The aim was to identify the share of Rb replaced by Cs at which Rb3AuGe4 (Pmmn) has a volume per atom of 32.01 Å³, within 0.10 Å³. To this end, LDA calculations were carried out with SIESTA 5.4.2. Only the settings 0, 16.7, 50, 83.3 and 100 % could be sampled in the calculations.

A value of 30.56 Å³ resulted from the initial run at 0 %. The first run was performed at an end of the range of settings and fell short of the target. The remaining candidates therefore lay on one side only, and the calculation was repeated with 16.7 %, giving 30.93 Å³.

From a straight line through the two most recent points, the target is expected at about 65 %. The run at 50 %, the nearest available setting, yielded 32.04 Å³. The deviation from the target of 32.01 Å³ is smaller than the tolerance, and the search was stopped at this point.